## Locating a prescribed electron affinity within a set of films that contain selenium

Among 10 films that contain selenium, the aim is to find one with an electron affinity of 4.6 eV, within 0.1 eV. The electron affinity is calculated with PBE in GPAW, one candidate at a time.

The starting point is the band gap of each candidate, taken from earlier calculations. The table lists them.

| candidate | crystal structure | film | band gap (eV) |
|---|---|---|---|
| GaInTeSe(100) | C2 | 12.7 Å | 0.801 |
| CdSe(11-20) | NiAs type | 8.1 Å | 0.959 |
| Ti3Se4(0001) | P6_3/m | 5.3 Å | 0.184 |
| Si5Se2O8(001) | – | 9 Å, Se at the surface | 2.394 |
| MgZnSe2(11-20) | R3m | 4.1 Å | 2.727 |
| Bi2SeO2(101) | I4/mmm | 11.2 Å | 1.315 |
| CoAuSe2C2(010) | Pc | 5.6 Å | 0.147 |
| Cd2SeS(11-20) | R3m | 4.3 Å | 1.975 |
| CdHgSeS(11-20) | P3m1 | 8.6 Å | 1.220 |
| CdHgTeSe(11-20) | P3m1 | 11.4 Å | 0.871 |

In films that contain selenium, the electron affinity and the band gap have mostly varied in opposite directions in earlier results. The search relies on this tendency when choosing candidates. CdSe(11-20) is calculated first. The result is 4.9 eV. Since the result is too high, a candidate with a larger band gap is chosen. Bi2SeO2(101) has a band gap of 1.315 eV and gives 3.3 eV. Too low a value calls for a smaller band gap. The candidate CdHgSeS(11-20), with 1.220 eV, is calculated next and gives 4.6 eV. With this result the sought crystal is found. The search is complete.